## Tuning the in-plane stress of Ga2AsP (P-4m2) through the biaxial strain in the (001) plane

The task is to find the biaxial strain in the (001) plane at which Ga2AsP (P-4m2) has an in-plane stress of −0.854 GPa, to within 0.200 GPa, using calculations with GFN1-xTB in tblite 0.8.0. You are limited to the settings -1.6, -0.8, +0.8 and +1.6 %, and no runs can be made at values in between.

As a starting point we take +0.8 %, and the result is 0.733 GPa. Our current result is too high, and we know that more stretching needs more tensile stress. This tells us which side of the range to search, and the next run, with −1.6 %, gives −1.679 GPa. A straight line through the last two runs reaches the target at about −0.78 %. The nearest available setting is −0.8 %, and it gives −0.824 GPa. This result is within the tolerance, which completes the search.